The task is to find, among 10 crystals of three elements, a crystal with a volume per atom of 9.651 Å³ to within 0.300 Å³. Each candidate is calculated in turn with r2SCAN in VASP.

For each candidate, the mean atomic mass is already available, as shown in the following table.

<table>
<tr><th>candidate</th><th>mean atomic mass (u)</th></tr>
<tr><td>TiGaAu (half-Heusler)</td><td>105</td></tr>
<tr><td>NaTaO3 (R-3c)</td><td>50</td></tr>
<tr><td>SiGeO4 (I-4m2)</td><td>27</td></tr>
<tr><td>CaFe2As2 (I4/mmm)</td><td>60</td></tr>
<tr><td>LaNi2Si (R-3m)</td><td>71</td></tr>
<tr><td>Zr3HfSe8 (R-3m)</td><td>90</td></tr>
<tr><td>NbAl9W2 (P-1)</td><td>59</td></tr>
<tr><td>TaNbAs2 (R-3m)</td><td>106</td></tr>
<tr><td>Zr3Nb5Si8 (Pm)</td><td>60</td></tr>
<tr><td>ZrNb2N3 (P-3m1)</td><td>53</td></tr>
</table>

Earlier results for crystals of three elements show that those with a higher mean atomic mass mostly have a larger volume per atom, and this guided the choice of candidates.

Starting with LaNi2Si, the calculated volume per atom is 17.323 Å³.

With the result too high, the search moves to SiGeO4, whose mean atomic mass of 27 u is lower, and obtains 9.470 Å³.

Since this result lies within the tolerance, the crystal is the one sought, and no further candidates were needed.